At which pressure does CdGeBr2O2 (Pmm2) reach a lattice parameter a of 3.3849 Å, within 0.0040 Å? This is answered with PBE+D3(BJ) calculations in Quantum ESPRESSO. Only the settings 0, 1.5, 3 and 6 GPa are available for calculation.

The first run, at 0 GPa, gives 3.4230 Å. The last result was too high. The relevant physical fact is that pressure usually shortens the lattice parameters. Accordingly, 1.5 GPa was chosen next. This run gave 3.4024 Å. A linear estimate gives about 2.8 GPa. The nearest setting that can be used is 3 GPa. It gives 3.3839 Å. This is within the tolerance. The search is complete.